The aim of this numerical experiment is to find, among 11 crystals that contain platinum, one whose density is 9.5 g/cm³ within 0.3 g/cm³. The density is calculated with PET-OMat-S in UPET, one candidate at a time. The table below gives the known mean atomic mass of all candidates.

| candidate | structure | mean atomic mass (u) |
|---|---|---|
| MnCoNi4Pt2 | Pmm2 | 92.4 |
| Al3CuPd3Pt | P4mm | 82.4 |
| FePt3 | Cu3Au type | 160.3 |
| CrNiPdPt | Cmmm | 103.0 |
| NiPtGe2 | P2_1/m | 99.8 |
| TiPt2Mo5 | P-4m2 | 114.7 |
| Cu5Pt | P-3m1 | 85.5 |
| LuGa2Pt | P4/mmm | 127.4 |
| Au3Pd2Pt2Rh | P2/m | 162.1 |
| PtRu2 | CdI2 type | 132.4 |
| Co3PtSi8 | C2/m | 49.7 |

Earlier results for crystals that contain platinum show that those with a higher mean atomic mass mostly also have a higher density, and this guides the choice of the next candidate.

For LuGa2Pt, with which the search opens, the result is 11.7 g/cm³.

Because the last result is too high, we move to CrNiPdPt, whose mean atomic mass of 103.0 u is lower. The calculation yields 12.7 g/cm³.

The calculation for CrNiPdPt does not follow the rule of thumb and leaves the value further from the target. The mean atomic mass is therefore not the sole factor, and the search continues. Since the result lies above the target, we turn to a crystal with a lower mean atomic mass, namely Al3CuPd3Pt at 82.4 u. It gives 9.5 g/cm³.

With 9.5 g/cm³, Al3CuPd3Pt satisfies the target of 9.5 g/cm³, and the search ends after three runs.